Matching a wanted density within a set of crystals of space group I4_1/a

The target is a density of 5.73 g/cm³, within 0.10 g/cm³. There are 10 crystals of space group I4_1/a to choose from. Each is calculated in turn with SevenNet-l3i5 in SevenNet.

The mean atomic mass is known for all candidates. It is listed below.

| candidate | mean atomic mass (u) |
|---|---|
| NaReO4 | 46 |
| CaMoO4 | 33 |
| BiAsS4 | 69 |
| AgReO4 | 60 |
| NbAlO4 | 31 |
| GdNbO4 | 52 |
| TiSnO4 | 38 |
| KBrO4 | 30 |
| ZrGeO4 | 38 |
| ZrTiO4 | 34 |

Among crystals of space group I4_1/a, a higher mean atomic mass mostly goes with a higher density. This follows from earlier results and guides the search. AgReO4 is the first candidate. It gives 6.54 g/cm³. This is too high, so the next candidate has a lower mean atomic mass: GdNbO4, with 52 u. It gives 6.57 g/cm³. The result for GdNbO4 moved away from the target, against the rule of thumb. So the mean atomic mass is not all that counts. The search goes on. Since the value is too high, we move to a lower mean atomic mass. The candidate is TiSnO4 (38 u), which gives 5.75 g/cm³. The value fits the target within the tolerance. The search ends after three runs.